Selecting from crystals of space group I-42d that contain arsenic by lattice parameter a

Which of 10 crystals of space group I-42d that contain arsenic has a lattice parameter a of 5.9330 Å, to within 0.0500 Å? Each candidate is calculated in turn with r2SCAN in the unnamed plane-wave code. Known values of mean atomic mass for the candidates are as follows.

```
candidate  mean atomic mass (u)
In2SbAs                   106.6
SiPbAs2                    96.3
MgGeAs2                    61.7
GePbAs2                   107.4
CaSiAs2                    54.5
SiSnAs2                    74.2
CdSiAs2                    72.6
AgAsN2                     52.7
GaAlAs2                    61.6
In2BiAs                   128.4
```

The choice is guided by earlier results for crystals of space group I-42d that contain arsenic: in these, the lattice parameter a is mostly larger where the mean atomic mass is higher.

The first calculation, for GePbAs2, gives a lattice parameter a of 6.9935 Å.

The result exceeds the target, so a crystal with a lower mean atomic mass is needed. MgGeAs2, with 61.7 u, gives 5.9618 Å.

The search is complete after two runs, as this is the crystal sought.